The search concerns 14 crystals that contain nickel, and the goal is a shear modulus of 29.22 GPa, within 3.00 GPa. With MACE-MPA-0 in MACE, the candidates are calculated one at a time.

Each candidate has a volume per atom known from earlier calculations. These values appear in the following table.

```
candidate           volume per atom (Å³)
Co2Ni6Pd3Pt (Pmm2)                  12.6
NiCu4Sn (C2)                        13.3
Co2NiCu (Cmmm)                      11.2
InNi (CsCl type)                    15.6
FeCo2Ni5 (Pm)                       11.1
V3Ni8Mo (C2/m)                      11.7
CoNiCu2 (R-3m)                      11.4
ScNbNi2 (Pm)                        15.4
TiAl2CoNi2 (Amm2)                   12.4
TiNi3 (Cu3Au type)                  11.8
Ti5NiPb2B (Amm2)                    16.7
Co6NiPt (Pmm2)                      11.6
NiPdPt2Si2Ge2 (Pm)                  15.2
Cd3Ni2Pt2Sn3 (Pm)                   19.5
```

Previous results for crystals that contain nickel indicate that a larger volume per atom mostly comes with a lower shear modulus. Candidates are chosen with this in mind.

1. We begin with NiCu4Sn, which gives 39.72 GPa.
2. Since the value exceeds the target, the search moves to NiPdPt2Si2Ge2, whose volume per atom of 15.2 Å³ is larger. Its result is 54.81 GPa.
3. Here the rule of thumb fails, as the value for NiPdPt2Si2Ge2 has moved away from the target. Other factors besides the volume per atom must play a part, and further candidates are needed. Since the value exceeds the target, the search moves to Ti5NiPb2B, whose volume per atom of 16.7 Å³ is larger. Its result is 45.60 GPa.
4. Drawing a straight line through the last two points, one expects the target at a volume per atom of roughly 19.4 Å³. The nearest remaining crystal is Cd3Ni2Pt2Sn3, with 19.5 Å³, which yields 28.41 GPa.

That matches the target of 29.22 GPa within the tolerance, so this is the crystal that was looked for.